For HfTiCl8 (P2), we searched for the share of Cl replaced by Br at which the lattice parameter a equals 6.144 Å to within 0.020 Å, using PBE+D3(BJ) as implemented in VASP 6.6.1. Only the settings 0, 12.5, 62.5, 75 and 100 % are accessible in these calculations.

We started at 0 %, which gives 6.046 Å. Because the first run was made at an extreme setting and its value came out too low, the search can move in one direction only. With 62.5 %, the result is 6.201 Å. The values at 0 % and 62.5 % lie on either side of the target, so we tried 12.5 %, which lies between them, and obtained 6.140 Å. The result falls within the tolerance, which completes the search after three runs. Interpolation between the runs suggests that the value equals 6.144 Å at about 15.8 %.